Pressure and the density of KLiNb2O6 (R32)

This search looked for the pressure that brought the density of KLiNb2O6 (R32) to 4.530 g/cm³, within 0.020 g/cm³, using PBE calculations in SIESTA 5.4.2. Runs were possible only at 0, 3, 6 and 12 GPa.

The first run, at 0 GPa, gave 4.428 g/cm³. At this point the result was too low. It is known that pressure raises the density, so the search moved to 6 GPa. This gave 4.622 g/cm³.

A straight line through the last two runs reached the target at about 3.2 GPa. The nearest available setting was 3 GPa, which gave 4.528 g/cm³. That value was close enough to 4.530 g/cm³, and the search stopped there, having taken three runs.

The following table records every run described above, in order of execution.

| pressure (GPa) | density (g/cm³) |
|---|---|
| 0 | 4.428 |
| 6 | 4.622 |
| 3 | 4.528 |